At which biaxial strain in the (010) plane does Ti2Ni2SiGe (P2_1/m) reach a density of 6.46 g/cm³, within 0.01 g/cm³? We answer this with r2SCAN calculations in VASP. Any run has to use one of -1, -0.5, 0, +0.5 and +1 %.

We start at 0 % and obtain 6.50 g/cm³. It is known that stretching a crystal usually lowers its density. As the current value is too high, the search moves to +1 % and obtains 6.43 g/cm³. The linear estimate from the last two runs is about +0.57 %. At +0.5 %, the nearest setting available, the result is 6.47 g/cm³. Since this falls within the tolerance, no further run is needed.

The runs described above are listed below in the order they were made.

\begin{tabular}{lr}
\hline
strain (\%) & density (g/cm³) \\
\hline
0 & 6.50 \\
1 & 6.43 \\
0.5 & 6.47 \\
\hline
\end{tabular}